We are given 9 crystals of three elements and need one with a density of 5.3 g/cm³, to within 0.1 g/cm³. Candidates are calculated one by one using optB88-vdW in CP2K 2026.2. The table gives the known mean atomic mass of the candidates.

| candidate | mean atomic mass (u) |
|---|---|
| CuSbSe2 (R3m) | 86 |
| BaTiO3 (P6_3/mmc) | 47 |
| Si2GeC (P-4m2) | 35 |
| PdMoTe4 (P2/m) | 119 |
| WMoS6 (P4/mmm) | 59 |
| AlGaSe3 (Imma) | 67 |
| TiSi3O8 (C2/m) | 22 |
| NbWMo6 (Pmmm) | 107 |
| Mg5ZnO6 (P-6m2) | 24 |

Here we rely on earlier results for crystals of three elements, in which a higher mean atomic mass mostly goes together with a higher density.

The first candidate is AlGaSe3, whose density comes out as 4.9 g/cm³.

To bring the value up, the next candidate has a higher mean atomic mass: CuSbSe2 (86 u). It returns 5.3 g/cm³.

Since this crystal meets the target, the search is complete after two runs.